### Finding the biaxial strain in the (0001) plane that gives GaInSbP (P3m1) a chosen maximum zone-centre phonon frequency without LO shift

This section searches for the biaxial strain in the (0001) plane that gives GaInSbP (P3m1) a maximum zone-centre phonon frequency without LO shift of 308.21 cm⁻¹, within 0.80 cm⁻¹, using PET-OMat-S in UPET. The available settings are -2.4, -1.2, 0, +1.2 and +2.4 %. Calculations at any other setting cannot be requested.

A first run at +2.4 % yields 303.56 cm⁻¹.

With the first result too low and the first setting already at the edge of the range, there is only one direction left to search. Running +1.2 % next gives 305.45 cm⁻¹.

A linear estimate based on the last two runs points to about -0.6 %. At 0 %, the closest setting available, we obtain 308.75 cm⁻¹.

The result is within the tolerance, which ends the search.